Searching among crystals of space group I-4 for a crystal with a chosen lattice parameter a

Calculations at the vdW-DF3-opt2 level in Quantum ESPRESSO are used here to find, one by one, which of 10 crystals of space group I-4 has a lattice parameter a of 6.50 Å, within 0.05 Å. Below, each candidate is listed with its known mean atomic mass.

| candidate | mean atomic mass (u) |
|---|---|
| Mg2SiGeAs4 | 56 |
| Si5SnN8 | 27 |
| ZrSi5N8 | 25 |
| Si5GeN8 | 23 |
| Cd4TeSeS2 | 90 |
| Cu2HgSnS4 | 72 |
| MgZnGaAgS4 | 49 |
| MgCu2SnS4 | 50 |
| HfSi5N8 | 31 |
| GaInCdSiAs4 | 78 |

Guiding the choice is a rule from earlier results for crystals of space group I-4: as mean atomic mass rises, lattice parameter a mostly falls.

For the first candidate, GaInCdSiAs4, the lattice parameter a comes out at 5.94 Å.

Too low. Next is MgZnGaAgS4, whose mean atomic mass of 49 u is lower, with a result of 5.65 Å.

Contrary to the rule of thumb, the value for MgZnGaAgS4 lies further off, so mean atomic mass does not settle everything. The search goes on from here. Since the result is too low, Si5GeN8 is chosen next for its lower mean atomic mass of 23 u, and it gives 6.52 Å.

This crystal is the one that was looked for, and the search ends here.